### Finding a target mean nearest-neighbour distance among crystals of space group P-3m1

Candidates come from a set of 10 crystals of space group P-3m1, and MACE-MPA-0 calculations in MACE give the mean nearest-neighbour distance of each in turn until one reaches 1.946 Å, within 0.030 Å. For all candidates, the mean atomic mass is available beforehand, as listed below.

| candidate | mean atomic mass (u) |
|---|---|
| TiCrS2 | 41 |
| Ca3Zr2HfO9 | 42 |
| VMo3N4 | 49 |
| CrMo3C2N2 | 49 |
| Al3GaCu4O8 | 33 |
| GaInFe2O6 | 39 |
| Al3Rh2Ru | 65 |
| Mg2CdO3 | 35 |
| Na3Bi2PS6 | 59 |
| CaCd2Sb2 | 102 |

Earlier results for crystals of space group P-3m1 show that those with a higher mean atomic mass mostly have a larger mean nearest-neighbour distance. This guides the choice of the next candidate.

1. For the first candidate, Na3Bi2PS6, the calculation yields a mean nearest-neighbour distance of 2.792 Å.
2. Too high, so we turn to Al3GaCu4O8, whose mean atomic mass of 33 u is lower. It gives 1.893 Å.
3. We next calculate Mg2CdO3, whose mean atomic mass of 35 u lies nearest to the estimate of about 35 u from a straight line through the last two results. It gives 2.182 Å.

The search ends here without a match. The results so far and the search rule place the wanted crystal at mean atomic mass between 33 u and 35 u, but none of the untried candidates falls in that range. The closest result is that of Al3GaCu4O8, at 1.893 Å.